At which share of Be replaced by Mn does the shear modulus of BeSe (zinc blende) reach 23.76 GPa, within 2.00 GPa? I answer this with r2SCAN calculations in VASP. Only the settings 0, 25, 50, 75 and 100 % can be calculated here.

The first run, at 50 %, gives 27.73 GPa.

Too high so far. Since a single run does not fix the direction, I run at 25 % as well and get 38.01 GPa.

The last step went the wrong way, so I go to 100 % instead, which gives 14.30 GPa.

A linear estimate gives about 70 %. The nearest setting to that is 75 %, where the result is 23.09 GPa.

That is close enough to the target of 23.76 GPa, and the search ends here.